We look for the biaxial strain in the (0001) plane that brings the c-axis Drude plasma energy of IrSn (NiAs type) to 5.03 eV, with a tolerance of 0.01 eV. Each run uses PBEsol in the unnamed code. You can run the calculation only at -1.6, -0.8, 0, +0.8 and +1.6 %.

At 0 %, the first calculation yields 5.15 eV.

This lies too high. To learn which way the value moves, a second run at +1.6 % follows, giving 5.03 eV. That meets the target within the tolerance. The search ends here, after two runs.